Among 11 crystals that contain silicon, we want one with a mean nearest-neighbour distance of 2.4814 Å, give or take 0.0300 Å. The calculations use LDA in CP2K and treat one candidate per run.

For every candidate, the mean atomic mass is known beforehand and given below.

| candidate | structure | mean atomic mass (u) |
|---|---|---|
| V2SiAs2S2 | P-6m2 | 49 |
| CoNiSi2P2 | R3m | 39 |
| ZrTiSi3Ge | C2 | 49 |
| Mo2SiP | P-6m2 | 63 |
| Si3Ge3Sn2 | Pm | 67 |
| ScTiInSiO7 | P1 | 32 |
| Cu2HgSiTe4 | I-42m | 108 |
| ZnSiN2 | R3m | 30 |
| Si7C | Amm2 | 26 |
| Si2Ge3Sn3 | Fmm2 | 79 |
| CdSiP2 | P3m1 | 51 |

Among crystals that contain silicon, a higher mean atomic mass has mostly gone with a larger mean nearest-neighbour distance in earlier results, and the search uses this to choose the next candidate.

Our first calculation, for CoNiSi2P2, gives a mean nearest-neighbour distance of 2.2793 Å. The target lies above this result, so the search continues with CdSiP2, which has a higher mean atomic mass of 51 u. It yields 2.2807 Å. Since the value is too low, we pick Si3Ge3Sn2, whose mean atomic mass is higher at 67 u. The calculation gives 2.4238 Å. A straight line through the last two results puts the target at a mean atomic mass of about 73 u. Of the candidates left, Si2Ge3Sn3 comes nearest (79 u), and it gives 2.4723 Å. Its result is within the tolerance, so the search stops here with this crystal as the answer.